# Finding the share of In replaced by Al that gives In2AsP (Cm) a chosen formation energy

At which share of In replaced by Al does the formation energy of In2AsP (Cm) reach -0.50 eV/atom, within 0.02 eV/atom? Calculations with PET-OMat-S in UPET 0.3.1 answer this. The search is limited to the settings 0, 16.7, 66.7, 83.3 and 100 %, since runs are possible there and nowhere else.

A first run at 0 % gives -0.23 eV/atom.

An end setting was tried first, and the value it gave lies above the target. The remaining candidates are therefore all on one side. 66.7 % is next and yields -0.42 eV/atom.

Drawing a straight line through the last two results puts the target near 95 %. The next run is at 100 %, the nearest setting available, and gives -0.55 eV/atom.

A straight line through the last two points crosses the target at about 87 %. Of the available settings, 83.3 % is nearest. It gives -0.49 eV/atom.

This is within the tolerance, and the search ends after four runs.

All runs are collected here in the order they were carried out.

| share replaced (%) | formation energy (eV/atom) |
|---|---|
| 0 | -0.23 |
| 66.7 | -0.42 |
| 100 | -0.55 |
| 83.3 | -0.49 |